**Tuning the mean nearest-neighbour distance of Lu2Ni3Si5 (Ibam) through the strain along [010] under uniaxial stress**

The aim is to find the strain along [010] under uniaxial stress at which the mean nearest-neighbour distance of Lu2Ni3Si5 (Ibam) reaches 2.3875 Å, within 0.0006 Å. Calculations with PBE in the unnamed plane-wave code are used to answer this. At settings other than -1, 0, +1 and +2 %, no runs could be done.

At 0 %, the first calculation gives 2.3837 Å. Up to this point the value was too low. It is known that stretching a crystal usually moves its atoms apart, so the search moved to +1 % and obtained 2.3877 Å. The result lies close enough to 2.3875 Å to count as a match, and the search stopped here. Exactly 2.3875 Å would lie at about +0.95 %, based on interpolation between the runs.